# Choosing the biaxial strain in the (100) plane for a target density in ZrTiSn2Te8 (P2/m)

For ZrTiSn2Te8 (P2/m), we search for the biaxial strain in the (100) plane that gives a density of 6.63 g/cm³, with a tolerance of 0.01 g/cm³. The calculations use LDA in CP2K. Runs can only be done at the following settings: -0.8, 0, +0.8 and +1.6 %.

At 0 %, our first calculation gives 6.56 g/cm³. It helps to remember that stretching a crystal usually lowers its density. Our value is too low, so -0.8 % is the next setting on the right side, and it gives 6.63 g/cm³. This is within the tolerance of the target, so the search stops here.